At which biaxial strain in the (0001) plane does the volume per atom of SiGe3Sn4 (P3m1) reach 30.490 Å³, within 0.100 Å³? This was determined with PBE calculations in CP2K 2026.2. At -1.5, 0, +1.5 and +3 %, and at no other setting, runs could be performed.

The search begins at 0 %, where the result is 29.759 Å³. Given that stretching a crystal usually gives it more volume, and that the value so far is too low, the next setting is +3 %. It gives 31.199 Å³. Next, +1.5 % is chosen as the available setting nearest to +1.5 %, where a straight line through the last two results meets the target. It gives 30.456 Å³. With this value inside the tolerance, the search is complete.